Using PBEsol in VASP 6.6.1, we look for the biaxial strain in the (0001) plane that brings the static permittivity of Ba2LaSbO6 (R-3) to 24.5, within 0.1. Now, runs can be done at -1.5, -1, -0.5 and 0 %, but not at any other setting.

First we try 0 %. That gives 23.7.

An extreme setting was tried first, and its value is too low. The search therefore moves to the remaining side, starting with -1 %, which yields 24.5.

That result is within the tolerance, and the search ends.